Here we have 12 crystals that contain nitrogen, and we want the one whose Young's modulus is 383.61 GPa, give or take 10.00 GPa. The Young's modulus of each candidate gets calculated with PET-OMat-S in UPET, one after the other. We can write down the volume per atom for each candidate, since earlier calculations already give it:

| candidate | structure | volume per atom (Å³) |
|---|---|---|
| Zr3CN | R3c | 15.0 |
| B3PN2 | I-4m2 | 7.7 |
| HfW2N3 | P2/m | 10.7 |
| VW2CN2 | Amm2 | 9.9 |
| Sc2GaN3 | Immm | 11.0 |
| VMoN2 | P312 | 9.4 |
| Hf5PCN3 | Cm | 13.1 |
| V5C2N3 | R-3m | 8.9 |
| HfNb2Mo3N6 | P-62m | 10.7 |
| Ta2Nb2C3N | P3m1 | 11.2 |
| Y4InN5 | Immm | 14.4 |
| Ta2VN3 | P-6 | 10.8 |

Because earlier results for crystals that contain nitrogen show a larger volume per atom mostly paired with a lower Young's modulus, the volume per atom guides which candidate to try.

The first candidate is Sc2GaN3, and it gives 283.82 GPa.

The result lies below the target. The next candidate therefore has a smaller volume per atom, namely VMoN2 at 9.4 Å³, and gives 550.08 GPa.

The result exceeds the target, and the search turns to a larger volume per atom. The choice is Ta2VN3, at 10.8 Å³, which yields 380.90 GPa.

This is the crystal that meets 383.61 GPa, and we stop.